The search covers 15 crystals that contain strontium. For each candidate, Quantum ESPRESSO 7.5 calculates the mean nearest-neighbour distance with PBEsol. The target is 2.7927 Å, with a tolerance of 0.0400 Å. The search uses the known mean atomic mass of each candidate, given below.

| candidate | mean atomic mass (u) |
|---|---|
| SrMnO3 (I4/mcm) | 38 |
| NaSrP (P4/nmm) | 47 |
| Sr2TiZnO6 (P4/mmm) | 38 |
| BaSrZr2O6 (Pmm2) | 50 |
| SrAg (P4/mmm) | 98 |
| Sr2ScNbO6 (P4/mmm) | 41 |
| BaSrTiO4 (I4mm) | 48 |
| K2SrNb2O7 (I4/mmm) | 39 |
| Ba3SrNb2O9 (P-3m1) | 55 |
| Sr2HfO4 (I4/mmm) | 60 |
| SrCa2As2 (P-3m1) | 64 |
| SrLi2TaNbO7 (Cmcm) | 41 |
| BaSrW2O8 (I-4) | 60 |
| SrSiGePbO6 (Pmmm) | 49 |
| SrZrPt2Bi2 (R3m) | 164 |

Earlier results cover crystals that contain strontium. They show that a higher mean atomic mass mostly comes with a larger mean nearest-neighbour distance. The workflow uses this to pick candidates. The search starts with SrLi2TaNbO7. The result is 2.0250 Å. The result lies below the target. The search moves to a higher mean atomic mass. The next candidate is SrAg, with 98 u. It yields 3.3258 Å. The last two results define a straight line in mean atomic mass. This line meets the target near 75 u. SrCa2As2 is nearest to that, at 64 u, and gives 2.9669 Å. A linear estimate from the last two results points to a mean atomic mass of about 47 u. The closest remaining candidate is NaSrP, with 47 u. Its result is 2.7951 Å. This is the crystal the search was looking for. It was found after four runs.